### Finding a wanted bulk modulus among crystals of space group R3m

Among 11 crystals of space group R3m, I searched for one with a bulk modulus of 62.9 GPa, within 3.0 GPa. The calculations used vdW-DF-C09 in SIESTA 5.4.2, one candidate per run. I looked up the volume per atom for each candidate in earlier calculations. The table below lists them.

```json
[
  {"candidate": "GaBP2", "volume per atom (Å³)": 16.026},
  {"candidate": "Zn2AsI", "volume per atom (Å³)": 26.104},
  {"candidate": "GaAlAs2", "volume per atom (Å³)": 23.285},
  {"candidate": "InBSbP", "volume per atom (Å³)": 22.118},
  {"candidate": "Zn2SeS", "volume per atom (Å³)": 20.697},
  {"candidate": "CdPbSeS", "volume per atom (Å³)": 24.281},
  {"candidate": "BiSb", "volume per atom (Å³)": 33.103},
  {"candidate": "Al2PN", "volume per atom (Å³)": 15.291},
  {"candidate": "Al2TeSe", "volume per atom (Å³)": 28.028},
  {"candidate": "ZnSiN2", "volume per atom (Å³)": 10.562},
  {"candidate": "GaAlSb2", "volume per atom (Å³)": 29.458}
]
```

Among crystals of space group R3m, a larger volume per atom mostly goes with a lower bulk modulus. That is what earlier results show. It guided my choice here. InBSbP came first. Its bulk modulus is 73.6 GPa. Too high, so I picked CdPbSeS, whose volume per atom is larger at 24.281 Å³. Its result is 64.5 GPa. That matches the target of 62.9 GPa. The search ends with this crystal, after two runs.